## Locating the share of Pb replaced by Sn at which Pb (fcc) reaches a set density

For Pb (fcc), we look for the share of Pb replaced by Sn at which the density equals 10.9 g/cm³ to within 0.2 g/cm³. Each run uses LDA in GPAW 26.7.0. The setting can take the values 0, 25, 50, 75 and 100 %, and runs at intermediate settings are not possible.

At 100 %, the first result is 7.7 g/cm³. Run one was made at the edge of the available settings. Its value was too low, which leaves settings on one side only. Setting 75 % comes next and gives 8.8 g/cm³.

A linear estimate from the last two runs puts the target near 27 %. We run at 25 %, the closest available setting, and obtain 10.9 g/cm³. With this, the target is met and the search is complete.